### Biaxial strain in the (0001) plane required for a target strain normal to the plane in Na5BrCl4 (R-3m)

This search looks for the biaxial strain in the (0001) plane that gives Na5BrCl4 (R-3m) a strain normal to the plane of -2.34 %, with a tolerance of 0.20 %. All runs use PET-MAD-S 1.6+D3(BJ) in UPET. Runs are available only at -2.4, -1.2, +1.2 and +2.4 %.

A first calculation at -2.4 % yields 2.17 %. So far the value was too high. The next setting, +1.2 %, lies on the side indicated by the fact that a crystal that is stretched in a plane usually gets thinner across it. Its result was -1.12 %. By a straight line through the two latest values, the target lies at about +2.5 %. At +2.4 %, the nearest setting, the result is -2.35 %. This lies within the tolerance of the target, so the search ends.